The task is to find, among 16 crystals that contain gallium, a crystal whose bulk modulus is 140.60 GPa, within 5.00 GPa. Each candidate is calculated in turn with PBEsol as implemented in the unnamed plane-wave code.

The formation energy of each candidate is known from earlier calculations and is listed in the following table.

| candidate | structure | formation energy (eV/atom) |
|---|---|---|
| Ga2InAsP2 | Cc | -0.3038 |
| Ga6AsPN4 | P3m1 | -0.2507 |
| Ga2In3P5 | Imm2 | -0.2732 |
| AlGa2In3As3P3 | Cm | -0.2500 |
| AlGa3GeSb2Te | Cm | -0.1334 |
| GaCu3N | Pm-3m | 0.2702 |
| Al2Ga4As3P3 | P3m1 | -0.3835 |
| Ga2CO | R3m | -0.4727 |
| GaIn2B5N8 | Pm | -0.4379 |
| Ga3AsP2 | Imm2 | -0.3738 |
| YGa4N5 | C2/m | -0.4497 |
| Ga3In2P5 | R3m | -0.2952 |
| AlGa2In3N6 | P3m1 | -0.3423 |
| AlGaInSb3 | P6_3mc | -0.0720 |
| Al2Ga2Sb2PN | P2 | -0.1374 |
| Ga3AlAs4 | P-4m2 | -0.3416 |

Among crystals that contain gallium, a higher formation energy has mostly gone together with a lower bulk modulus in earlier results, and the choice of candidates is guided by this.

Starting with Ga2In3P5, we obtain a bulk modulus of 72.97 GPa.

The value falls short of the target, so we turn to a lower formation energy and calculate Ga2CO (-0.4727 eV/atom), which yields 143.56 GPa.

The search thus ends with this crystal, which meets the target within the tolerance.